We want the strain along [11-20] under uniaxial stress at which Ga2In3P5 (R3m) has a uniaxial stress of 1.393 GPa, within 0.100 GPa. The calculations for this are done with PBEsol in VASP. For this question, the runs are limited to -1.5, -0.75, +0.75 and +1.5 %. Other settings cannot be computed here.

We start at −0.75 % and get −0.757 GPa. Our result is too low, so we need to move the setting. We know that more stretching needs more tensile stress. That points us to +0.75 %, which gives 0.738 GPa. If we draw a straight line through the last two results, it hits the target at about +1.41 %. We run the nearest available setting, +1.5 %, and get 1.448 GPa. Good, that lies within the tolerance of the target value. The search ends here.